Among 12 crystals of space group Pmm2, we look for a maximum zone-centre phonon frequency without LO shift of 357.0 cm⁻¹, allowing 20.0 cm⁻¹. Candidates are calculated one after another with SevenNet-0+D3(BJ) in SevenNet 0.13.0. The table below lists the mean nearest-neighbour distance for every candidate, taken from earlier calculations.

```
candidate   mean nearest-neighbour distance (Å)
AlGaSbAs                                   2.52
YAgSO                                      2.31
Ti2BrN2Cl                                  2.17
ZrTiN2Cl2                                  2.21
KLiTa2O6                                   2.03
NaLiTa2O6                                  2.01
Ti2BrN2F                                   2.10
TiSnN2Cl2                                  2.22
Ti2IBrN2                                   2.24
SrMgZrHfO6                                 2.10
Al2SbAs                                    2.53
LaBiO3                                     2.31
```

In earlier results for crystals of space group Pmm2, candidates with a larger mean nearest-neighbour distance were mostly those with a lower maximum zone-centre phonon frequency without LO shift. This informs which one we try next.

KLiTa2O6 comes first, and its maximum zone-centre phonon frequency without LO shift is 832.4 cm⁻¹. The result is above the target. Next is Al2SbAs, with a larger mean nearest-neighbour distance of 2.53 Å, giving 335.6 cm⁻¹. The last two results point, on a straight line, to a mean nearest-neighbour distance of about 2.51 Å. The nearest remaining crystal is AlGaSbAs, with 2.52 Å, giving 312.9 cm⁻¹. For AlGaSbAs, the value went the wrong way despite its mean nearest-neighbour distance, which shows that other factors matter too. The search goes on. Since the value falls short, we try YAgSO, whose mean nearest-neighbour distance is smaller at 2.31 Å. It gives 362.9 cm⁻¹. With this result the crystal meets the target of 357.0 cm⁻¹, and we stop after four runs.